Here the target is a density of 3.734 g/cm³, within 0.060 g/cm³. There are 11 crystals that contain arsenic to choose from. We work through them one at a time with PBE in CP2K 2026.2. The mean atomic mass of each candidate is known in advance. Here it is.

| candidate | mean atomic mass (u) |
|---|---|
| SbAs3 (R-3m) | 86.6 |
| Al4SbAs3 (Cm) | 56.8 |
| Al2In5As6N (Imm2) | 78.0 |
| AlGa2As3 (I-4m2) | 65.2 |
| Ga3InAs4 (P-43m) | 78.0 |
| ScAlAs2 (R-3m) | 55.4 |
| Al2In5As3P4 (R3m) | 69.8 |
| MgCd5As4 (P-42m) | 88.6 |
| Bi6Sb2AsPCl2O8 (P1) | 90.1 |
| LaAs (rock salt) | 106.9 |
| Ga2AsP (P-4m2) | 61.3 |

For crystals that contain arsenic, earlier results link mean atomic mass and density. Where the mean atomic mass is higher, the density is mostly higher too. That steers the search.

1. Start with SbAs3. The calculated density is 5.642 g/cm³.
2. This is above the target. Next comes Al4SbAs3, whose mean atomic mass is lower: 56.8 u. It gives 3.737 g/cm³.

This is the crystal we were looking for.